Among 12 crystals of space group P6_3/mmc, we look for an elastic constant C11 of 58 GPa within 10 GPa, computing each candidate with PET-OMat-S in UPET 0.3.1. Before the search starts, we list the mean nearest-neighbour distance of each candidate from earlier calculations.

| candidate | mean nearest-neighbour distance (Å) |
|---|---|
| Pd2Si | 2.54 |
| ScTaC2 | 2.26 |
| YCrGe3 | 2.60 |
| AlW2N | 2.34 |
| ScWC2 | 2.21 |
| Al3Rh | 2.52 |
| Ti2TaAlC2 | 2.26 |
| SrNiS3 | 2.46 |
| LiScTa | 2.73 |
| Mg | 3.18 |
| Cr2AlN | 2.14 |
| Na3Bi | 3.21 |

Among crystals of space group P6_3/mmc, a larger mean nearest-neighbour distance has mostly gone together with a lower elastic constant C11 in earlier results, and the search makes use of this.

For ScTaC2, the first candidate, we obtain an elastic constant C11 of 404 GPa. Too high. Next comes Mg, with a larger mean nearest-neighbour distance of 3.18 Å. We obtain 54 GPa. That is within the tolerance, so the search has found its crystal.